At which biaxial strain in the (010) plane does the volume per atom of MgCd5S6 (Cm) come to 24.04 Å³, within 0.04 Å³? This was answered with PBEsol calculations in the unnamed code. Runs were possible only at -3.6, -2.4, -1.2 and 0 %.

At 0 %, the first run gave 24.32 Å³. It is known that stretching a crystal usually gives it more volume. Because the current value was too high, -2.4 % was chosen next. It gave 23.76 Å³.

A linear estimate from the last two runs put the target near -1.2 %. The run at -1.2 %, the closest setting available, gave 24.03 Å³. This was close enough to 24.04 Å³ to end the search. In total it took three runs.